Among 8 crystals that contain phosphorus, a crystal with a density of 3.6 g/cm³, within 0.1 g/cm³, was sought by calculating the density of one candidate after another with PBE in ABINIT. Each candidate's mean atomic mass, which is known in advance, appears in the following table.

| candidate | structure | mean atomic mass (u) |
|---|---|---|
| Al6SbAs2P3 | P3m1 | 43.87 |
| Li3P | P6_3/mmc | 12.95 |
| Al2SbP | P-4m2 | 51.67 |
| Mg3P2 | Pn-3m | 26.97 |
| Al2GaInP4 | Cm | 45.30 |
| AlGaInB3P3N3 | P3 | 31.57 |
| B2PN | P3m1 | 16.65 |
| Nb2PC | P3m1 | 57.20 |

Earlier results for crystals that contain phosphorus show that those with a higher mean atomic mass mostly have a higher density, and this trend guided the choice.

Starting with Mg3P2, the calculation gives a density of 2.0 g/cm³. As the value is below the target, Al2SbP is chosen next for its higher mean atomic mass of 51.67 u, and it gives 3.4 g/cm³. From the last two results, a linear estimate points to a mean atomic mass of about 55.20 u. Among the crystals not yet calculated, Nb2PC lies nearest, at 57.20 u, and gives 5.6 g/cm³. The search ended without a match. Taken together, the results and the rule that guided the search place the sought crystal at a mean atomic mass between 51.67 u and 57.20 u, yet none of the remaining candidates falls within that interval. The closest value obtained was that of Al2SbP, at 3.4 g/cm³.